Picking, from films with (110) faces that contain oxygen, a crystal with a chosen electron affinity

Among 11 films with (110) faces that contain oxygen, we search for one with an electron affinity of 6.325 eV within 0.100 eV, calculating each candidate separately with r2SCAN+D3(BJ)-ATM in the unnamed plane-wave code.

Here are the candidates together with their mean nearest-neighbour distance, taken from earlier calculations.

```
candidate      crystal structure    film  mean nearest-neighbour distance (Å)
Bi2SeO6(110)                Ccce  10.7 Å                                 1.89
GeO2(110)                 rutile  12.5 Å                                 1.84
MoO2(110)               fluorite   8.7 Å                                 2.06
SnO2(110)                   Pbcn   3.7 Å                                 1.97
Mg3Zn2O5(110)             I4/mmm   6.4 Å                                 2.09
K2O(110)            antifluorite   6.7 Å                                 2.67
Ca2Ge3O8(110)               C2/m   5.1 Å                                 1.84
HfSiO4(110)             I4_1/amd   4.7 Å                                 1.72
ThSiO4(110)             I4_1/amd  12.6 Å                                 1.75
IrO2(110)                   Pa-3   3.4 Å                                 1.89
BSbO4(110)              I4_1/amd   8.9 Å                                 1.58
```

For films with (110) faces that contain oxygen, a larger mean nearest-neighbour distance mostly goes with a smaller electron affinity, as earlier results show. We use this to choose.

For ThSiO4(110), the first candidate, the result is 2.494 eV. To bring the value up, the next candidate has a smaller mean nearest-neighbour distance: BSbO4(110) (1.58 Å). It returns 6.301 eV. With this crystal the search ends after two runs.